**Selection from crystals of two elements by volume per atom**

Which of 10 crystals of two elements has a volume per atom of 8.2 Å³ within 0.5 Å³? To answer this, the volume per atom was calculated candidate by candidate using PBE in the unnamed code. For all candidates, the mean atomic mass is already known and is given in the following table.

```
candidate    structure  mean atomic mass (u)
Hf3S5           P6/mmm                 86.97
AgO        zinc blende                 61.93
MgF2            rutile                 20.77
MnAs       zinc blende                 64.93
B3P2              R-3c                 18.88
RuS2         CdI2 type                 55.06
SnO2          P4_2/nmc                 50.24
Al3Pt            P-4m2                 69.01
LiH              P-3m1                  3.97
SiC4            P6/mmm                 15.23
```

Earlier results for crystals of two elements show that those with a higher mean atomic mass mostly have a larger volume per atom. This trend guided the choice of candidates.

1. The search starts with MnAs, which gives 22.8 Å³.
2. The result is too high. The next candidate, SiC4, has a lower mean atomic mass (15.23 u) and gives 11.2 Å³.
3. Too high. Moving to a lower mean atomic mass, the next candidate is LiH (3.97 u), which yields 8.1 Å³.

The result matches the target of 8.2 Å³ within the tolerance, so this is the crystal sought.